We have been determining, by calculation with PBEsol in VASP, which biaxial strain in the (0001) plane gives Co2Ir (CdI2 type) a mean nearest-neighbour distance of 2.4740 Å to within 0.0002 Å. Our runs are restricted to -1, 0, +1 and +2 %, which means any answer must come from among these points.

We began at -1 % and obtained 2.4653 Å. The value obtained so far was too low, and since stretching a crystal usually moves its atoms apart, the search moved to +1 %, which gave 2.4746 Å.

The runs at -1 % and +1 % enclose the target, and a run at 0 %, between the two, gave 2.4741 Å. Since this is within the tolerance, the search was complete.